The question addressed is which biaxial strain in the (001) plane gives ZnSe (zinc blende) a strain normal to the plane of −1.61 % to within 0.20 %. The answer comes from a series of PBE calculations in ABINIT. No runs can be made between the listed settings, which are -2, -1, +1 and +2 %.

A first calculation at +2 % yields −2.31 %. The value obtained so far is too low. Because a crystal that is stretched in a plane usually gets thinner across it, the search moves to +1 %, which gives −1.15 %. The settings +1 % and +2 % are neighbours among those available, and the target of −1.61 % lies between their results, yet neither result falls within the tolerance. The closest is +1 %, with −1.15 %. A straight line between the two results reaches the target at about +1.4 %.